### Search over strain along [0001] under uniaxial stress for the wanted electronic permittivity of Ag3AuS2 (R32)

The question for Ag3AuS2 (R32) is at which strain along [0001] under uniaxial stress its electronic permittivity reaches 10.153, within 0.020. We are answering it with LDA calculations in VASP. The available settings are -0.8, 0, +0.8 and +1.6 %, and nothing in between can be run.

First up is the run at 0 %, which gives 10.053.

Too low so far. To see which way the value moves, we ran a second point at -0.8 % and got 10.155.

With that inside the tolerance, we can stop. The search used two runs altogether.

Between the runs, the value would hit exactly 10.153 at roughly -0.784 %, going by interpolation.